**Finding the biaxial strain in the (001) plane that gives Cu3Rh (Cmmm) a chosen density**

We asked at which biaxial strain in the (001) plane the density of Cu3Rh (Cmmm) reaches 10.15 g/cm³, to within 0.02 g/cm³, and answered this with PET-OMAD-S calculations in UPET 0.3.1. The setting can take only the values -1.5, -0.75, 0, +0.75 and +1.5 %, and no other values were available for the calculations.

We started at +1.5 %, which gives 9.99 g/cm³. At this point the value is too low. It is known that stretching a crystal usually lowers its density. Following this, we chose +0.75 %, which gives 10.07 g/cm³. Fitting a straight line to the last two points gives an estimate of about 0.00 %. The next run is at the nearest available setting, 0 %, and gives 10.16 g/cm³. This is within the tolerance of the target, and the search ends here.